Target volume per atom of CrBiS2Br2 (Pmm2): scan over strain along [010] under uniaxial stress

Calculations with rev-vdW-DF2 in VASP 6.6.1 were run for CrBiS2Br2 (Pmm2) to find the strain along [010] under uniaxial stress giving a volume per atom of 26.747 Å³, within 0.004 Å³. Runs could be carried out only at 0, +1.2, +2.4 and +3.6 %.

At 0 %, the first calculation gave 26.710 Å³. The value at that point was too low. Since stretching a crystal usually gives it more volume, the next run used +1.2 %, which gave 26.713 Å³. The change was in the right direction but too small, so we went on to +3.6 % and obtained 26.797 Å³. Drawing a straight line through the last two results gave about +2.2 % for the target. The run at +2.4 %, the nearest possible setting, gave 26.746 Å³. With this result inside the tolerance, the search was complete after four runs.